We look for the biaxial strain in the plane normal to [001] at which the band gap of BAs (zinc blende) reaches 1.18 eV within 0.03 eV, and answer this with r2SCAN calculations in the unnamed code. The available settings are 0, +0.5, +1, +1.5, +2, +2.5 and +3 %, and no others.

At 0 %, the first run yields 1.38 eV. A first result above the target at the outermost setting leaves only one direction open. The search therefore turns to +1.5 % and finds 1.06 eV. A linear estimate from the last two runs places the target near +0.94 %. We run at +1 %, the closest setting available, and obtain 1.17 eV. This value, 1.17 eV at +1 %, falls within the tolerance, so three runs suffice to reach 1.18 eV.